At which strain along [1-100] under uniaxial stress does the density of In8Te3Se3S2 (P3m1) reach 5.371 g/cm³, within 0.006 g/cm³? Runs with PET-OMat-S+D3(BJ) in UPET answer this. The choice is limited to -2.4, -1.2, 0, +1.2 and +2.4 %, since calculations are possible at these settings and at no others.

The first run, at 0 %, gives 5.399 g/cm³.

It is known that stretching a crystal usually lowers its density. Because the current value is too high, the next run used +1.2 % and obtained 5.371 g/cm³. That result is within the tolerance, and the search stops after two runs.